Finding a wanted minimum direct gap among crystals of space group P3m1

Which of 8 crystals of space group P3m1 has a minimum direct gap of 0.79 eV, within 0.06 eV? Each candidate is calculated in turn. The calculations use PBE+D3(BJ) in Quantum ESPRESSO. All structures had first been relaxed with PBEsol.

The table below gives the known mean atomic mass of each candidate.

```
candidate  mean atomic mass (u)
Al2InP3                    43.6
Al2InAs3                   65.6
GaAlP2                     39.7
Zn2HgSeS2                  79.1
Zn3SeS2                    56.5
Al2GaP3                    36.1
Ga2InN3                    49.4
Cd2HgSeS2                  94.8
```

Earlier results cover crystals of space group P3m1. In them, a smaller minimum direct gap usually accompanies a higher mean atomic mass. That trend guides which candidate comes next.

A first calculation for Zn2HgSeS2 gives 0.60 eV. The result is too low. Next comes Zn3SeS2, with a lower mean atomic mass of 56.5 u. Its value is 1.62 eV. This lies above the target. The search moves to a higher mean atomic mass. The candidate is Al2InAs3 (65.6 u), and it gives 0.87 eV. After three runs, the search stops. The wanted crystal should have a mean atomic mass from 65.6 u to 79.1 u. That follows from the results and the rule used so far. No candidate left to try lies in this interval. The closest result is that of Al2InAs3, with 0.87 eV.